Search among crystals that contain palladium for a set Young's modulus

The aim is to find, among 10 crystals that contain palladium, one with a Young's modulus of 68.88 GPa to within 6.00 GPa. Each candidate is calculated in turn with MACE-MPA-0 in MACE 0.3.16.

Known values of the formation energy, from earlier calculations, are as follows:

```
candidate	formation energy (eV/atom)
Ni2PdPt (P4/mmm)	-0.03
BaCoPdAs2 (I-4m2)	-0.62
SrGa2Pd2 (I4/mmm)	-0.73
FeNiPdIr (Pmmm)	0.01
BaLiPdH3 (P6_3/mmc)	-0.47
CuPd (CsCl type)	-0.13
NiPdSi2 (Pmn2_1)	-0.49
MnFePdPt (Pmmm)	-0.21
Pd2SiGe (P2_1/m)	-0.50
BaPd2SbP (P4mm)	-0.76
```

Earlier results for crystals that contain palladium show that those with a higher formation energy mostly have a higher Young's modulus. This guides the choice of candidates.

First, MnFePdPt: the result is 189.74 GPa. Too high. The next choice is BaCoPdAs2, whose formation energy of -0.62 eV/atom is lower, and its result is 61.70 GPa. This is too low, so the next candidate has a higher formation energy: Pd2SiGe, with -0.50 eV/atom. It gives 132.06 GPa. Status: no match found. The rule guiding the search, together with the results so far, puts the required formation energy between -0.62 eV/atom and -0.50 eV/atom. None of the candidates not yet computed lies there. Closest result: BaCoPdAs2, with 61.70 GPa.